The task is to find the pressure at which WMoO6 (P4/mmm) has a density of 5.880 g/cm³. A deviation of 0.020 g/cm³ is allowed. Each run is a calculation with PBEsol, done in Quantum ESPRESSO. The allowed settings are 0, 4, 8 and 16 GPa. We cannot run a calculation at any other setting.

First, a run at 0 GPa. This gives 5.695 g/cm³.

The value so far is too low. We know that pressure raises the density. So the next setting is 8 GPa, on the side this points to. It gives 5.876 g/cm³.

The result lies within the tolerance. We are done after two runs.